At which share of N replaced by P does the density of WN (WC type) reach 14.5 g/cm³, within 0.2 g/cm³? This is answered here by calculations with SevenNet-l3i5 in SevenNet. Keep in mind that runs exist only for 0, 33.3, 66.7, 83.3 and 100 %, so the answer must be one of these settings.

Run one is made at 66.7 %. It gives 13.7 g/cm³. The value is below the target. One run alone does not show the direction, so we try 83.3 % next and obtain 13.1 g/cm³. A straight line through the last two runs reaches the target at about 45 %. The nearest available setting is 33.3 %, which gives 14.5 g/cm³. Since this lies within the tolerance, the search is finished.